Out of 10 crystals that contain mercury, we want the one with a density of states near the Fermi level of 0.093 states/eV per atom, within 0.010 states/eV per atom. Candidates are calculated in turn with WC, using GPAW 26.7.0. Structure relaxation was done first, with PBEsol, and the values here build on those structures.

This table gives the known mean atomic mass for every candidate.

<table>
<tr><th>candidate</th><th>structure</th><th>mean atomic mass (u)</th></tr>
<tr><td>Hg2AsI</td><td>R-3m</td><td>151</td></tr>
<tr><td>CdHgTeS</td><td>P4/mmm</td><td>118</td></tr>
<tr><td>MnHgTe2</td><td>P-3m1</td><td>128</td></tr>
<tr><td>Hg2BiI</td><td>P3m1</td><td>184</td></tr>
<tr><td>CaHgI3</td><td>R3c</td><td>124</td></tr>
<tr><td>HgRu4Pb</td><td>P-6m2</td><td>135</td></tr>
<tr><td>NaHg2</td><td>cubic Laves</td><td>141</td></tr>
<tr><td>CaHgH3</td><td>R3c</td><td>49</td></tr>
<tr><td>CuHgO</td><td>Cmme</td><td>93</td></tr>
<tr><td>MgHgSe2</td><td>P-6m2</td><td>96</td></tr>
</table>

In earlier results for crystals that contain mercury, the density of states near the Fermi level was mostly higher where the mean atomic mass was higher. This tells us which candidate to try next.

Starting with Hg2AsI, we get 0.435 states/eV per atom.

Too high, which points to a lower mean atomic mass. CdHgTeS, at 118 u, gives 0.296 states/eV per atom.

That is too high, so the next pick has a lower mean atomic mass: MgHgSe2, at 96 u. It gives 0.099 states/eV per atom.

The search stops with this crystal, since it is the one we were looking for.